Screening crystals of space group P3m1 for a wanted value of maximum zone-centre phonon frequency without LO shift

Problem: which of 12 crystals of space group P3m1 has a maximum zone-centre phonon frequency without LO shift of 332.56 cm⁻¹, within 8.00 cm⁻¹? I calculate the maximum zone-centre phonon frequency without LO shift with Stillinger-Weber in LAMMPS 22 Jul 2025, one candidate at a time. The table below shows the bulk modulus for every candidate, taken from earlier calculations.

| candidate | bulk modulus (GPa) |
|---|---|
| Zn3Hg3Te5Se | 48.8 |
| Zn3Hg3Se2S4 | 74.3 |
| Zn4TeS3 | 107.0 |
| CdHg2Te2Se | 45.1 |
| Hg6TeSe3S2 | 53.5 |
| Zn5HgS6 | 77.9 |
| ZnCd2HgTe4 | 45.7 |
| Zn3Cd3Te5S | 49.5 |
| ZnCd2HgS4 | 72.8 |
| Cd5HgTeSe5 | 50.4 |
| Hg4TeS3 | 59.5 |
| Cd2HgS3 | 63.5 |

I choose using a trend from earlier results for crystals of space group P3m1: where the bulk modulus is higher, the maximum zone-centre phonon frequency without LO shift is mostly higher as well.

I begin with CdHg2Te2Se and get a maximum zone-centre phonon frequency without LO shift of 203.65 cm⁻¹. To bring the value up I need a higher bulk modulus, so I calculate ZnCd2HgS4 (72.8 GPa) and find 444.57 cm⁻¹. The straight line through the last two results crosses the target at a bulk modulus of about 59.9 GPa. I therefore calculate Hg4TeS3 (59.5 GPa), which gives 341.45 cm⁻¹. A linear estimate from the last two results gives a bulk modulus of about 58.4 GPa. The closest remaining candidate is Hg6TeSe3S2 (53.5 GPa), which yields 333.70 cm⁻¹. The result is within the tolerance, so this is the crystal I wanted.